Goal of this workflow: among 17 crystals of space group Pmmm that contain oxygen, find one whose density is within 0.20 g/cm³ of 5.80 g/cm³. The candidates are calculated one at a time in VASP 6.6.1 at the r2SCAN level. The table below lists the mean atomic mass of each candidate, which is already known.

```
candidate   mean atomic mass (u)
TaNbO4                     56.31
MgZn3O4                    35.56
HfSiGeSnO8                 43.83
HfTi2NbO8                  41.26
HfTiSi2O8                  34.21
Si3SnO8                    27.58
GeSnO4                     42.56
ZrHfO4                     55.62
Hf3TiO8                    59.28
Mg3ZnO4                    25.29
Zr2SiGeO8                  34.26
Ti2TaVO8                   37.97
Si2GeSnO8                  31.29
Hf2TiWO8                   59.72
HfWO4                      71.05
TiTaNb2O8                  45.22
HfSn3O8                    55.22
```

Among crystals of space group Pmmm that contain oxygen, a higher mean atomic mass has mostly gone with a higher density in earlier results, and the search uses this to choose candidates.

To begin, we calculate HfSn3O8 and obtain 7.50 g/cm³.

Above target. Going to a lower mean atomic mass, we calculate GeSnO4 (42.56 u) and get 6.54 g/cm³.

The last two results, joined by a straight line, point to a mean atomic mass near 32.80 u. Running HfTiSi2O8, whose mean atomic mass of 34.21 u is the nearest among those left, gives 5.84 g/cm³.

Since the value is within the tolerance, this is the crystal the search was meant to find.